This search determines the thickness of a film with (11-20) faces that brings the electron affinity of NaScO2 (R-3m) to 1.076 eV (tolerance 0.020 eV). Each run is an RPBE calculation in SIESTA. Before the property calculations, each structure was relaxed with PBEsol. Runs are available only at 4.7, 6.3, 7.9 and 9.4 Å.

We begin at 7.9 Å and obtain 0.752 eV. The result is below the target. To learn the direction, a run at 9.4 Å follows, which gives 0.692 eV.

Since the value moved away from the target, 4.7 Å on the other side comes next and yields 1.067 eV. The result matches the target of 1.076 eV within the tolerance, so the search stops after three runs.

All runs are collected in the following table, in the order of calculation.

```
thickness (Å)  electron affinity (eV)
7.9                             0.752
9.4                             0.692
4.7                             1.067
```